The biaxial strain in the (0001) plane is sought at which TaNbS4 (P-3m1) has an in-plane stress of -5.6 GPa, with a tolerance of 0.5 GPa. Calculations with r2SCAN+D3(BJ) in the unnamed code decide the question. The set of permitted settings is restricted to -2, -1, +1 and +2 %.

At +1 % the calculation yields 2.6 GPa.

The setting -2 % is chosen next, since the value so far is too high and more stretching needs more tensile stress. The calculation at -2 % gives -5.9 GPa.

The deviation from -5.6 GPa is within the tolerance. The search is complete after two runs.

Exact -5.6 GPa: about -1.89 %, by interpolation between runs.